GeSb2Te3Se (Imm2): adjusting pressure to obtain a required volume per atom

For GeSb2Te3Se (Imm2), the question is which pressure yields a volume per atom of 29.272 Å³, within 0.100 Å³. The answer is sought through r2SCAN calculations performed with VASP 6.6.1. The admissible settings are limited to 0, 1, 2 and 3 GPa.

The run at 0 GPa returns 31.801 Å³.

At this stage the result is too high. It is known that pressure lowers the volume per atom. The search therefore moves to 1 GPa, where the value is 30.798 Å³.

The change was in the right direction but insufficient. Continuing to 2 GPa yields 29.951 Å³.

The straight line through the previous two results meets the target at about 2.8 GPa. Taking the nearest available setting, 3 GPa, the value obtained is 29.243 Å³.

The value is sufficiently close to the target of 29.272 Å³, and the search is complete after four runs.